We're looking among 8 films with (101) faces for one with a minimum direct gap of 1.336 eV, give or take 0.100 eV. Each candidate is calculated with LDA in VASP 6.6.1, one after the other. Earlier calculations give us the mean nearest-neighbour distance for each candidate. They are collected here:

| candidate | crystal structure | film | mean nearest-neighbour distance (Å) |
|---|---|---|---|
| Ge3Se2O4(101) | – | 7 Å, Se at the surface | 1.967 |
| YClO(101) | P4/nmm | 13.2 Å | 2.386 |
| InTlSe2(101) | I4/mcm | 7.6 Å | 2.672 |
| Ge3S2O4(101) | – | 7 Å, S at the surface | 1.938 |
| Bi2SeO2(101) | I4/mmm | 11.0 Å | 2.344 |
| GeO2(101) | rutile | 4.8 Å | 1.737 |
| SiO2(101) | P4_12_12 | 8.0 Å | 1.625 |
| Mg4SiGe(101) | P4/mmm | 3.6 Å | 2.673 |

For films with (101) faces, the mean nearest-neighbour distance and the minimum direct gap have mostly moved in opposite directions in earlier results: a larger mean nearest-neighbour distance, a smaller minimum direct gap. That tells us where to look next.

First we calculate YClO(101). The result is 4.353 eV. We're over the target, so the next candidate should have a larger mean nearest-neighbour distance. Mg4SiGe(101) has 2.673 Å, and it comes out at 0.686 eV. A straight line through the last two results puts the target at a mean nearest-neighbour distance of about 2.622 Å. Of the crystals left, InTlSe2(101) comes nearest with 2.672 Å, and it gives 1.349 eV. This is close enough to the target of 1.336 eV, so the search can stop with this crystal.